Calculations with LDA in CP2K 2026.2 are used to find the strain along [1-100] under uniaxial stress at which CdSnS3 (R3m) has a volume per atom of 20.63 Å³, to within 0.02 Å³. No settings other than -3, -1.5, 0, +1.5 and +3 % were considered in the runs.

A first run at 0 % gives 20.54 Å³.

It is known that stretching a crystal usually gives it more volume. As the current value is too low, +1.5 % is run next and gives 20.63 Å³.

This result lies within the tolerance, so no further runs are made.